We look for a c-axis lattice thermal conductivity at 300 K of 16.38 W/(m K), within 0.40 W/(m K), among 12 crystals of space group R-3m, calculating one candidate at a time with PET-OMAD-S in UPET 0.3.1.

We start from the transverse speed of sound values of the candidates, which come from earlier calculations:

<table>
<tr><th>candidate</th><th>transverse speed of sound (km/s)</th></tr>
<tr><td>GaAlN2</td><td>5.227</td></tr>
<tr><td>NaCoO2</td><td>4.082</td></tr>
<tr><td>CsLaSe2</td><td>1.674</td></tr>
<tr><td>ScAl2InN4</td><td>5.023</td></tr>
<tr><td>K4HgP2</td><td>1.666</td></tr>
<tr><td>YSc2InN4</td><td>4.382</td></tr>
<tr><td>YTlS2</td><td>2.160</td></tr>
<tr><td>RbYS2</td><td>2.693</td></tr>
<tr><td>YTlTe2</td><td>1.710</td></tr>
<tr><td>K4ZnP2</td><td>2.018</td></tr>
<tr><td>CsInS2</td><td>2.053</td></tr>
<tr><td>YTlSe2</td><td>1.856</td></tr>
</table>

For crystals of space group R-3m, earlier results suggest that the c-axis lattice thermal conductivity at 300 K is mostly higher when the transverse speed of sound is higher. We let this guide the search. Starting with NaCoO2, we get a c-axis lattice thermal conductivity at 300 K of 11.05 W/(m K). This lies below the target. A crystal with a higher transverse speed of sound comes next, namely GaAlN2 (5.227 km/s), and the result is 16.16 W/(m K). That matches 16.38 W/(m K) closely enough, and we have found our crystal.